Which of these 14 crystals that contain hafnium has a density of 7.0 g/cm³, within 0.3 g/cm³? The density is calculated with PBE in VASP 6.6.1, one candidate at a time. Here is the mean atomic mass of every candidate, known beforehand:

| candidate | structure | mean atomic mass (u) |
|---|---|---|
| Hf6C5 | C2/m | 103 |
| Hf2NbCN2 | P-3m1 | 82 |
| HfNbAlC | P6_3mc | 78 |
| Zr2HfNbO8 | I-4 | 48 |
| Zr4HfNb2N7 | C2/m | 59 |
| HfTiWN3 | P3m1 | 75 |
| HfSi | P6_3/mmc | 103 |
| NaLaHf2S6 | Amm2 | 71 |
| Zr3HfS4O4 | Cmmm | 54 |
| HfCo2RhIr3As4 | Amm2 | 116 |
| ZrHfNbN3 | I4mm | 67 |
| ZrHfVO6 | P3m1 | 46 |
| Hf2Ti2MoN5 | R3m | 62 |
| Hf2NbCN2 | Imm2 | 82 |

Among crystals that contain hafnium, a higher mean atomic mass has mostly gone with a higher density in earlier results, and the search uses that as a guide.

The search begins with ZrHfNbN3, at 9.7 g/cm³.

Too high. We move to a lower mean atomic mass and try Zr2HfNbO8 (48 u), which gives 7.1 g/cm³.

This crystal is the one we were after, and the search ends.